AlGaInP3 (P3m1): the biaxial strain in the (0001) plane for a given minimum direct gap

This search looks for the biaxial strain in the (0001) plane that gives AlGaInP3 (P3m1) a minimum direct gap of 1.006 eV ± 0.010 eV. The runs are made with PBEsol in VASP. Runs are possible only at -2, -1, 0, +1 and +2 %.

The search begins at -2 %, which gives 1.187 eV.

The first run used a setting at one end of the range. Its value was too high. Only settings on one side remain. The next run uses 0 %. It gives 1.079 eV.

A straight line through the last two runs reaches the target near +1.4 %. The nearest available setting is +1 %, which gives 1.005 eV.

This is within the tolerance. The search ends.